Setting the shortest interatomic distance of Rh (fcc) by pressure

The question is at which pressure the shortest interatomic distance of Rh (fcc) reaches 2.705 Å, within 0.001 Å. I answered it with PBE calculations in the unnamed code. The settings available to me are -2, -1, 0, 0.9, 2.1, 4.5, 9, 15, 22.5 and 30 GPa, and nothing in between.

At 30 GPa, the first result is 2.626 Å. Right now the value is too low. Since pressure usually brings the atoms closer together, I moved to 4.5 GPa. The value there is 2.693 Å. A linear estimate through the last two runs points to about -0.07 GPa. 0 GPa is the nearest setting available, and it gives 2.708 Å. The linear estimate from the last two runs is about 0.90 GPa. I used 0.9 GPa, the closest setting, and got 2.705 Å. This one is within the tolerance. The search is finished.